Among 10 crystals of space group I-42m, one with a minimum direct gap of 0.77 eV, within 0.10 eV, is sought. Calculations use PBE in VASP 6.6.1, one candidate per run.

The table lists the mean nearest-neighbour distance of every candidate, taken from earlier calculations.

| candidate | mean nearest-neighbour distance (Å) |
|---|---|
| In2CdSe4 | 2.6506 |
| Zr3HfSe8 | 2.6552 |
| La2CrO6 | 2.0004 |
| CaZr2PbO6 | 2.1982 |
| NaScTi2O6 | 2.0340 |
| Sc2ZnSe4 | 2.5230 |
| NaScHf2O6 | 2.1435 |
| NaMn2InS4 | 2.4509 |
| ZnGa2Se4 | 2.4669 |
| NaScZr2O6 | 2.1635 |

Among crystals of space group I-42m, a larger mean nearest-neighbour distance has mostly gone with a smaller minimum direct gap in earlier results. The search uses this to choose candidates.

NaScHf2O6 is calculated first and gives 3.15 eV. The value is too high. In2CdSe4, whose mean nearest-neighbour distance is larger at 2.6506 Å, gives 0.75 eV. This is close enough to 0.77 eV. The crystal sought has been found after two runs.